# The density of crystals of space group R-3c that contain oxygen and the search for a target value

Which of 13 crystals of space group R-3c that contain oxygen has a density of 2.6 g/cm³, within 0.2 g/cm³? To answer this, candidates are calculated one after another with PBEsol in VASP. The mean atomic mass is already known for each candidate and is listed in the table below.

```
candidate	mean atomic mass (u)
FeBO3	23
Ti2O3	29
LaCoO3	49
AlInO3	38
LiNO3	14
Ca3TiCoO6	29
Ta4Ag2O11	66
CdCO3	34
Zn3AuSbO6	56
ScInO3	42
K6Br4O	52
InFeO3	44
GaInO3	47
```

Among crystals of space group R-3c that contain oxygen, a higher mean atomic mass has mostly come with a higher density in earlier results. The search used this to decide which candidate to try. For the first candidate, Ta4Ag2O11, the result is 9.0 g/cm³. The value lies above the target. The next candidate, FeBO3, has a lower mean atomic mass of 23 u and gives 4.3 g/cm³. Too high, so a crystal with a lower mean atomic mass is tried: LiNO3, at 14 u, which gives 2.4 g/cm³. The result matches the target of 2.6 g/cm³ within the tolerance, so this crystal is the one sought.